Which of 9 crystals of space group Amm2 has a minimum direct gap of 3.9 eV within 0.1 eV is determined by rev-vdW-DF2 calculations in Quantum ESPRESSO 7.5, one candidate at a time.

Earlier calculations give the volume per atom of each candidate, listed below.

```
candidate  volume per atom (Å³)
MgSn3O4                    17.9
ScNbF8                     12.1
NbInF8                     12.8
HgAsI2N                    32.4
WMoO6                      12.7
GaBAsN                     16.7
InBAsN                     19.8
SnPbSe2                    27.8
AlBAsN                     16.5
```

Among crystals of space group Amm2, a larger volume per atom has mostly gone with a smaller minimum direct gap in earlier results. The search uses this as a guide. The search begins with SnPbSe2, at 0.5 eV. To raise the result, ScNbF8 is chosen for its smaller volume per atom of 12.1 Å³. It gives 4.1 eV. A straight line through the last two results puts the target at a volume per atom of about 13.0 Å³. Of those left, NbInF8 comes nearest (12.8 Å³) and gives 3.9 eV. At 3.9 eV, NbInF8 reaches the target of 3.9 eV. In total, three runs were needed.